## Finding a crystal with a given transverse speed of sound among crystals that contain scandium

Which of 8 crystals that contain scandium has a transverse speed of sound of 2.688 km/s, within 0.050 km/s? To find out, we calculate the transverse speed of sound with WC in GPAW for one candidate after another. For each candidate, the mean nearest-neighbour distance from earlier calculations is as follows.

```
candidate              mean nearest-neighbour distance (Å)
ScPdP (half-Heusler)                                  2.57
LiSc2Co (Heusler)                                     2.75
ScN (zinc blende)                                     2.10
ScPdAs (half-Heusler)                                 2.63
ScNiP (half-Heusler)                                  2.43
ScN (rock salt)                                       2.23
ScNiBi (half-Heusler)                                 2.67
ScNiSb (half-Heusler)                                 2.61
```

Earlier results for crystals that contain scandium show that those with a larger mean nearest-neighbour distance mostly have a lower transverse speed of sound. This guides the choice of the next candidate.

First we calculate ScNiSb, which gives 3.267 km/s.

The value is too high, which points to a larger mean nearest-neighbour distance. The next choice, LiSc2Co at 2.75 Å, yields 2.675 km/s.

This crystal meets the target of 2.688 km/s, and the search stops after two runs.